The question addressed by these AM05 calculations in Quantum ESPRESSO is at which pressure the volume per atom of ReO3 (ReO3 type) equals 12.794 Å³, within a tolerance of 0.030 Å³. Runs can be performed at 0, 5, 10 and 15 GPa, and at no settings in between.

A first calculation at 0 GPa returns 13.251 Å³. At this point the result is too high. It is known that pressure lowers the volume per atom. This points the search toward 10 GPa, where the value is 12.784 Å³. Since this falls within the tolerance, the search is finished. An interpolation between the calculated points places the exact value of 12.794 Å³ at about 9.79 GPa.